### Which of the crystals of three elements has the wanted minimum direct gap

The task is to find, among 15 crystals of three elements, one with a minimum direct gap of 3.456 eV within 0.100 eV. Each candidate is calculated in turn with BEEF-vdW in VASP. The formation energy of each candidate is known from earlier calculations:

```
candidate         structure  formation energy (eV/atom)
CuBiS2                I-42d                       -0.25
GaCuS2                I-42d                       -0.64
Al5Sb2As3              Imm2                       -0.33
Y2Si2S7                C2/m                       -1.24
NaBeBi             P6_3/mmc                        0.05
HfSiS4             I4_1/amd                       -1.04
SrMg2As2              P-3m1                       -0.96
LuNbO4               I4_1/a                       -3.21
AlIn4P5                 R3m                       -0.28
AgGaS2                I-42d                       -0.57
HfSiSe4            I4_1/amd                       -0.66
NaBeSb             P6_3/mmc                       -0.15
Bi2SeO2              I4/mmm                       -1.02
LaGaO3     cubic perovskite                       -2.68
BaSrO4                 Cmmm                       -1.98
```

For crystals of three elements, earlier results suggest that a higher formation energy mostly comes with a smaller minimum direct gap. The candidates are picked with this in mind. Candidate one, LuNbO4, has a minimum direct gap of 3.817 eV. Since the value is too high, the search moves to a higher formation energy. The choice is LaGaO3 (-2.68 eV/atom), which gives 3.425 eV. Since this result meets the target within the tolerance, this crystal is the answer.